## Tuning the lattice parameter b of Sb2Te3 (C2/m) by pressure

The aim is to find the pressure at which the lattice parameter b of Sb2Te3 (C2/m) reaches 4.2010 Å, within 0.0040 Å. This is determined by a series of LDA calculations in CP2K. Calculations are available only at the following settings: 0, 1, 2 and 4 GPa.

A first calculation is made at 0 GPa and returns 4.2479 Å. The result up to this point is too high. Given that pressure usually shortens the lattice parameters, the setting 1 GPa is examined next. It gives 4.2245 Å. A straight line through the last two results reaches the target at about 2.0 GPa. The nearest available setting, 2 GPa, gives 4.2023 Å. The target of 4.2010 Å is thereby met within the tolerance, and the search stops here.

The runs described above are listed below in the order in which they were carried out.

| pressure (GPa) | b (Å) |
|---|---|
| 0 | 4.2479 |
| 1 | 4.2245 |
| 2 | 4.2023 |